We want to find which of 12 crystals that contain nitrogen has a density of 3.697 g/cm³, within 0.200 g/cm³. We calculate the density for one candidate at a time with PBEsol in VASP.

We already know the mean atomic mass of all candidates, as the following table shows.

| candidate | structure | mean atomic mass (u) |
|---|---|---|
| Ti3N | P6_322 | 39.4 |
| ZrHfN2 | I4_1/amd | 74.4 |
| HfNb2Mo3N6 | P3m1 | 61.3 |
| P3N5 | Imm2 | 20.4 |
| YScInN3 | P-3m1 | 48.5 |
| Nb2VCN2 | I4/mmm | 46.1 |
| MgGe2PbN4 | Cm | 54.1 |
| AlIn6As2N5 | R3m | 66.8 |
| ScAl2Ga2InN6 | Cm | 36.4 |
| NbVN2 | P3m1 | 43.0 |
| In6Sb5N | Pm | 109.3 |
| TaNb2V3N6 | Pm | 50.3 |

For crystals that contain nitrogen, earlier results link a higher mean atomic mass to a higher density in most cases, and this guides the choice.

We start with MgGe2PbN4, whose density comes out at 6.505 g/cm³.

This is above the target, so we pick a crystal with a lower mean atomic mass next: ScAl2Ga2InN6, with a mean atomic mass of 36.4 u. It gives 4.972 g/cm³.

We fit a straight line to the last two results and obtain a mean atomic mass of about 21.7 u for the target. The closest remaining candidate, P3N5 with 20.4 u, gives 3.630 g/cm³.

The result falls within the tolerance, so this is the crystal the search is after.